The question was which of 9 point defects in crystals that contain thallium would reach a substitution energy of 0.6 eV, to within 0.1 eV. To answer it, the substitution energy was calculated for one candidate after another with SevenNet-l3i5, using SevenNet. The following table gives the distance to the site's neighbours of the candidates, which had been calculated earlier.

<table>
<tr><th>candidate</th><th>crystal structure</th><th>defect</th><th>mean distance to neighbours (Å)</th></tr>
<tr><td>Mn2GaTlCo4</td><td>R-3m</td><td>Fe-doped, cell of 32 atoms</td><td>2.73</td></tr>
<tr><td>InTlSe2</td><td>I4/mcm</td><td>Sn-doped, cell of 32 atoms</td><td>2.61</td></tr>
<tr><td>Tl3SbS3</td><td>R3m</td><td>Te-doped, cell of 28 atoms</td><td>2.84</td></tr>
<tr><td>AlTlF4</td><td>I4/mcm</td><td>Zn-doped, cell of 24 atoms</td><td>2.02</td></tr>
<tr><td>BaMg2Tl</td><td>Heusler</td><td>Sn-doped, cell of 32 atoms</td><td>3.39</td></tr>
<tr><td>TlBi2</td><td>P6/mmm</td><td>Ge-doped, cell of 36 atoms</td><td>3.73</td></tr>
<tr><td>GaTlTe2</td><td>I4/mcm</td><td>Cd-doped, cell of 32 atoms</td><td>2.87</td></tr>
<tr><td>Tl3AsO4</td><td>P6_3</td><td>Sn-doped, cell of 32 atoms</td><td>1.98</td></tr>
<tr><td>ZnGaTlO4</td><td>R3m</td><td>N-doped, cell of 28 atoms</td><td>2.00</td></tr>
</table>

For point defects in crystals that contain thallium, earlier results had shown that a larger distance to the site's neighbours mostly went with a lower substitution energy. The next candidate was chosen with this in mind. First, Fe-doped Mn2GaTlCo4 was calculated, giving a substitution energy of 0.2 eV. Because the result was too low, the search turned to a smaller distance to the site's neighbours. Sn-doped InTlSe2, with a distance to the site's neighbours of 2.61 Å, gave 0.5 eV. This crystal was therefore the one sought, found after two runs.